# Exercise: screening crystals that contain hafnium for a target elastic constant C33

The task is to find, among 9 crystals that contain hafnium, a crystal with an elastic constant C33 of 270 GPa, within 8 GPa. The elastic constant C33 is computed for one candidate after another, using PET-OMAD-S in UPET. For each candidate, the mean nearest-neighbour distance is known from earlier work. We list them here.

| candidate | mean nearest-neighbour distance (Å) |
|---|---|
| HfSi4C5 (P3m1) | 1.913 |
| HfNiRuSi2 (I-4m2) | 2.425 |
| HfO2 (rutile) | 2.077 |
| Zr3Hf3Al6C10 (P3m1) | 2.131 |
| HfPdGe (P4/nmm) | 2.608 |
| HfZnCu2Se4 (I-4) | 2.418 |
| HfTiRuN3 (P3m1) | 2.139 |
| Zr2HfN3 (P-3m1) | 2.252 |
| HfSiO4 (I4_1/amd) | 1.711 |

We can use a trend found in earlier results for crystals that contain hafnium. In these crystals, the elastic constant C33 is mostly lower where the mean nearest-neighbour distance is larger. That guides our choice.

1. The first candidate is HfNiRuSi2. Its elastic constant C33 comes out as 339 GPa.
2. Too high. Next comes HfPdGe, with a larger mean nearest-neighbour distance of 2.608 Å. It yields 273 GPa.

The tolerance is met. We have found the crystal after two runs.